Finding a crystal with a set band gap among crystals of four elements

Our task is to find, among 14 crystals of four elements, a crystal whose band gap is 1.474 eV, within 0.100 eV. Each candidate is calculated in turn with revTPSS, using VASP.

Earlier calculations give the following values of mean nearest-neighbour distance for the candidates.

```
candidate   structure  mean nearest-neighbour distance (Å)
KLaSn2O6       P4/mmm                                2.203
Pd2TeSe2S        P2_1                                2.381
SnPbTeS        P4/mmm                                3.075
Al5NiCuPt2       P3m1                                2.460
Cs2YAgF6        Fm-3m                                2.426
LiAgB2O4          I-4                                1.682
Ca2Li2SbAs       Pmm2                                2.738
KLaHf2O6       P4/mmm                                2.210
Zn3TeSeS         Imm2                                2.428
HfTiCN            R3m                                2.199
Ge4SnTe4Se         Cm                                2.802
Ba2ZrTiO6       Fm-3m                                2.193
Sc3BePS4        P-43m                                2.295
SrZrAl2O6      P4/mmm                                1.986
```

Earlier results for crystals of four elements show that those with a larger mean nearest-neighbour distance mostly have a smaller band gap. We use this to guide the choice.

The first candidate is Ba2ZrTiO6, and its band gap comes out as 2.381 eV. This is too high, so we turn to a crystal with a larger mean nearest-neighbour distance: Al5NiCuPt2, whose mean nearest-neighbour distance is 2.460 Å. It gives 0.000 eV. Joining the last two results by a straight line, we expect the target at a mean nearest-neighbour distance near 2.295 Å. The closest remaining candidate is Sc3BePS4 (2.295 Å), which gives 1.439 eV. This is our crystal: Sc3BePS4 gives 1.439 eV, which meets the target of 1.474 eV. The search took three runs.